### Matching a target refractive index within a set of crystals of two elements

We sought, among 10 crystals of two elements, one with a refractive index of 1.43, within 0.04. The refractive index was calculated for one candidate at a time, using PBE in VASP 6.6.1. For each candidate, the table below lists the band gap from earlier calculations.

```
candidate  structure  band gap (eV)
SiO2             R32          5.556
CaO        rock salt          3.641
CO2            Fd-3m          3.748
SnF2        P4_12_12          3.287
Al2O3           Pnnm          3.396
BeF2          P3_121          8.277
MgS        rock salt          2.750
Ta2O5           Cmmm          2.162
MgF2            Pbcn          7.036
ZnF2        fluorite          3.245
```

In earlier results for crystals of two elements, those with a larger band gap were mostly found to have a lower refractive index, and the candidates were selected accordingly.

1. For Ta2O5, the first candidate, the calculated refractive index is 2.34.
2. With the value above the target, we turned to MgF2, whose band gap is larger at 7.036 eV, giving 1.41.

No other candidates were needed, because this crystal meets the target of 1.43 within the tolerance.